Calculations with PBE in the unnamed plane-wave code were used to determine the pressure at which the lattice parameter c of CdHgTeS (P4/mmm) reaches 5.8577 Å, within 0.0090 Å. No settings other than 0, 1.5, 3 and 4.5 GPa were considered in the calculations.

The first run, at 4.5 GPa, gives 5.8102 Å. The next run used 1.5 GPa, which gave 5.9177 Å. This setting was chosen on the side indicated by physics, since pressure usually shortens the lattice parameters and the preceding value was too low. The target is estimated at about 3.2 GPa by a straight line through the two latest runs. The nearest setting that can be used is 3 GPa, and it gives 5.8598 Å. The target 5.8577 Å is thereby reached within the tolerance, and no further runs were made.